## A search of crystals of three elements for a given minimum direct gap

Which of 14 crystals of three elements has a minimum direct gap of 3.086 eV, within 0.200 eV? To find out, the minimum direct gap was calculated for one candidate after another with r2SCAN in the unnamed code. The table below lists the mean nearest-neighbour distance of each candidate, taken from earlier calculations.

```
candidate  structure  mean nearest-neighbour distance (Å)
GeSn2Te3       P-3m1                                3.102
Al2AsP         P-4m2                                2.402
Hf3Ge3N8          Cc                                1.890
GaAlN2            Cm                                1.902
Cd3Te2Se        P3m1                                2.746
MgZnO2          Cmmm                                1.945
K4CdP2          R-3m                                2.914
Ba5SeS4         C2/m                                3.211
MgZn2S3       Cmc2_1                                2.352
LuTaO4          C2/c                                1.953
SnPI              Cm                                2.697
Li3PO4        Pmn2_1                                1.687
YHO2          Pmn2_1                                1.478
CaCo2O4         Pmmn                                1.951
```

Among crystals of three elements, previous results show that the minimum direct gap is mostly smaller where the mean nearest-neighbour distance is larger, so the choice was guided by the mean nearest-neighbour distance.

1. First, Li3PO4 was calculated, and the result is 6.944 eV.
2. Since the result is too high, I moved to Cd3Te2Se, whose mean nearest-neighbour distance is larger at 2.746 Å, and this gives 0.732 eV.
3. The last two results give a linear estimate of about 2.345 Å for the mean nearest-neighbour distance. Among those left, MgZn2S3 comes nearest at 2.352 Å, and its result is 3.108 eV.

This lies close enough to the target of 3.086 eV, so the search ended with this crystal after three runs.